Strain along [001] under uniaxial stress needed to reach a target density for Li2HfWO6 (C2)

Using the chgnet package with CHGNet 0.3.0, we look for the strain along [001] under uniaxial stress at which the density of Li2HfWO6 (C2) comes to 6.255 g/cm³, to within 0.010 g/cm³. Runs are possible only at -1.6, -0.8, 0, +0.8 and +1.6 %.

The search begins at 0 %, with a result of 6.147 g/cm³. So far the result is too low. Because stretching a crystal usually lowers its density, the search turns to -0.8 %. The run there gives 6.197 g/cm³. Drawing a straight line through the last two points puts the target near -1.73 %, so -1.6 % comes next and gives 6.250 g/cm³. The target of 6.255 g/cm³ is met within the tolerance, and the search is complete after three runs.

Below, the runs appear in the sequence in which they were carried out.

```
strain (%)  density (g/cm³)
0                     6.147
-0.8                  6.197
-1.6                  6.250
```